Adjustment of the lattice parameter a of Au3PtSn2Bi2 (P3m1) by variation of pressure

For Au3PtSn2Bi2 (P3m1), the pressure was sought at which the lattice parameter a equals 4.3936 Å to within 0.0020 Å, using SevenNet with SevenNet-l3i5. Only the settings 0, 0.5, 1 and 2 GPa can be used for the runs.

The first run, at 0.5 GPa, gave 4.3972 Å. Because pressure usually shortens the lattice parameters, a result that is too high indicates on which side the next setting lies. 2 GPa was therefore run, giving 4.3733 Å.

As the results at 0.5 GPa and 2 GPa fall on either side of the target, 1 GPa was calculated next and gave 4.3890 Å. It was found that 4.3936 Å falls between the results for 0.5 GPa and 1 GPa, which are neighbouring settings, while neither result is within the tolerance. The search was therefore ended without a match. 0.5 GPa is the closest, at 4.3972 Å. A linear estimate places the target at about 0.72 GPa.